At what biaxial strain in the (001) plane does the minimum direct gap of AlP (zinc blende) reach 3.30 eV, within 0.03 eV? We answer this with calculations using PBE in GPAW with local orbitals. Before these calculations, the structures were relaxed with a different method, PBEsol. Only the following settings are available for runs: -1.5, 0, +1.5 and +3 %.

At +3 %, the starting point, the result is 2.83 eV. An initial calculation at the limit of the range gave a value below the target. Only settings in one direction are therefore left, and +1.5 % follows with 3.05 eV.

Drawing a straight line through the last two results, we expect the target near −0.2 %. We run at 0 %, the closest setting available, and obtain 3.28 eV. With 3.28 eV at 0 %, the target is met. In total we needed three runs.